# Step by step: setting the band gap of HBr (Cmc2_1) with the biaxial strain in the (001) plane

We look for the biaxial strain in the (001) plane at which HBr (Cmc2_1) has a band gap of 4.190 eV. A result within 0.007 eV of this counts as a match. All runs use LDA in ABINIT 10.8.3. The crystal structures used here were relaxed beforehand with a different method, r2SCAN+D3(BJ). Only the following settings are open to us for calculations: -2.4, -1.2, 0, +1.2 and +2.4 %. Any answer must come from one of these.

Our first calculation is at 0 %, and the result is 4.242 eV. We are too high so far. A single run does not show which way to go, so a second run at -1.2 % is needed. It gives 4.212 eV.

The last two runs define a straight line, and that line reaches the target near -2.1 %. The closest setting on offer is -2.4 %. It gives 4.178 eV. Between -2.4 % and -1.2 % there is no further setting to try, and the target of 4.190 eV falls between their results. Since neither lies within the tolerance, no setting matches. Of the two, -2.4 % comes closest, giving 4.178 eV. Joining the two results by a straight line, we would reach the target at about -2.0 %.

The table below lists every run described above, in the order in which it was made.

| strain (%) | band gap (eV) |
|---|---|
| 0 | 4.242 |
| -1.2 | 4.212 |
| -2.4 | 4.178 |